Aim of this series: the share of Hf replaced by Nb giving HfTe2 (CdI2 type) a density of states near the Fermi level of 0.37 states/eV per atom within 0.02 states/eV per atom, found from runs with HSE06+D3(BJ) in VASP. Before these runs, the structures had been relaxed using r2SCAN+D3(BJ). Runs were possible only at 0, 33.3, 66.7 and 100 %.

A first calculation at 66.7 % gave 0.44 states/eV per atom.
Since the value was too high and one run gave no direction, the next run was placed at 0 %. Result: 0.14 states/eV per atom.
Between 0 % and 66.7 % the result crossed the target, so 33.3 % was tried next, giving 0.38 states/eV per atom.
This result was close enough to the target of 0.37 states/eV per atom, within the tolerance, and the search was finished.
Interpolated between runs: exactly 0.37 states/eV per atom at about 31.9 %.